For GdH3O3 (P6_3/m), at which biaxial strain in the (0001) plane does the in-plane stress come to -0.38 GPa within 0.08 GPa? This is settled by MACE-MPA-0 calculations in MACE. Runs can only be done at -1, -0.5, +0.5 and +1 %. Nothing in between is available.

Starting at -1 %, the result is -0.84 GPa.

+0.5 % was chosen next because more stretching needs more tensile stress and the last value was too low. It comes out at 0.40 GPa.

The last two runs, joined by a straight line, point to roughly -0.44 %. Running at -0.5 %, the nearest available, gives -0.43 GPa.

Inside the tolerance, so no further runs are needed. Three runs in all.